### The biaxial strain in the (001) plane needed for a target band gap in SiSe2 (Ibam)

The question for this entry: at which biaxial strain in the (001) plane does the band gap of SiSe2 (Ibam) reach 2.000 eV, within 0.009 eV? We answer it with r2SCAN+D3(BJ) calculations in VASP. Runs are possible only at -1.5, -0.75, 0, +0.75 and +1.5 %.

The first run, at 0 %, gives 2.052 eV. That is too high, and a single run does not tell us which way to go, so we make a second run at −0.75 %. It gives 2.004 eV. That meets the target of 2.000 eV within the tolerance, so no further runs are needed.